**Share of Sn replaced by Pb and the mean nearest-neighbour distance of Si8GeSn3 (Cm)**

For Si8GeSn3 (Cm), the question was at which share of Sn replaced by Pb its mean nearest-neighbour distance would equal 2.4752 Å, within 0.0010 Å. It was answered with PBE calculations run in SIESTA. Runs were possible only at 0, 33.3, 66.7 and 100 %.

A first run was made at 33.3 %, giving 2.4646 Å. Since the result was too low and a single run did not show the direction, 0 % was tried next. The value there was 2.4556 Å. A linear estimate from the last two runs put the target at about 73 %, so the next run was at 66.7 %, the closest setting available. It gave 2.4666 Å. This moved toward the target without reaching it, so the search continued in the same direction to 100 %, which gave 2.4752 Å. The result matched the target of 2.4752 Å within the tolerance, and no further runs were made.